**Minimum direct gap of La2MgTiO6 (P2_1/c) as a function of biaxial strain in the (001) plane, and where it meets the target**

The task was to find, by calculation with PBE in Quantum ESPRESSO 7.5, the biaxial strain in the (001) plane at which La2MgTiO6 (P2_1/c) has a minimum direct gap of 3.162 eV within 0.010 eV. Keep in mind that we can run it at -3, -1.5, 0, +1.5 and +3 %, and at no other setting.

The first setting tried was 0 %, and it gave 3.228 eV. This is above the target, but a single run doesn't show which way to move. A second run at -3 % gave 3.301 eV. The linear estimate from the two latest runs is about +2.7 %. At +3 %, the nearest setting available, the result was 3.054 eV. Between 0 % and +3 % the result passes the target, so +1.5 % was next. It came out at 3.156 eV. This result is close enough to 3.162 eV, so no further runs are needed. The search took four runs in total.